This section looks at the in-plane stress of HfO2 (C2/m). We look for the biaxial strain in the (100) plane where it equals 4.05 GPa, within 0.40 GPa. All runs use PBE in VASP. Only the following settings are possible for the runs: -1.6, -0.8, +0.8 and +1.6 %.

The first run is at −1.6 %. It gives −4.37 GPa. The value so far is too low. We know that more stretching needs more tensile stress. So the next run used −0.8 %. It gave −2.16 GPa. The last two runs give a linear estimate of about +1.45 %. The nearest available setting is +1.6 %. It gives 4.11 GPa. This is within the tolerance, and the search is finished.

The next table shows every run in the order it was done.

| strain (%) | in-plane stress (GPa) |
|---|---|
| −1.6 | −4.37 |
| −0.8 | −2.16 |
| 1.6 | 4.11 |